The question is at which biaxial strain in the (100) plane the volume per atom of MgZn7O8 (Cm) reaches 11.94 Å³, within 0.02 Å³. Calculations with PBEsol in VASP answer it. Runs are available only at the following settings: -1.6, -0.8, 0, +0.8 and +1.6 %.

Run one is at 0 %. It gives 11.86 Å³. The value so far is too low. It is known that stretching a crystal usually gives it more volume. The next setting is chosen on the side this points to. That setting is +1.6 %. It gives 12.00 Å³. A straight line through the last two runs reaches the target at about +0.91 %. The nearest available setting is +0.8 %. It gives 11.93 Å³. This is close enough to the target. No further runs are needed.